At which share of As replaced by Sb does the maximum zone-centre vibration frequency of GaAlAs2 (P-4m2) reach 337.04 cm⁻¹, within 2.00 cm⁻¹? PBE calculations in the unnamed code are used to find out. Runs are available only at 0, 25, 50 and 75 %.

We begin at 0 % and obtain 357.88 cm⁻¹. The starting run, at the edge of the range, returned a value above the target. This leaves settings on a single side. The run with 50 % follows and yields 338.17 cm⁻¹. The result matches the target of 337.04 cm⁻¹ within the tolerance, so the search stops after two runs.